The net spin moment per atom of Co (fcc) is to reach 1.662 μB, within 0.007 μB, by choice of the thickness of a film with (110) faces. Runs use PBEsol in VASP 6.6.1. Calculations can be run at 3.7, 6.1, 8.6 and 11 Å only.

A first run at 6.1 Å yields 1.710 μB. Too high. With one run the direction is unknown, so a second run is made at 8.6 Å: 1.683 μB.

Going further, to 11 Å, gives 1.666 μB. This meets the target within the tolerance. The search ends after three runs.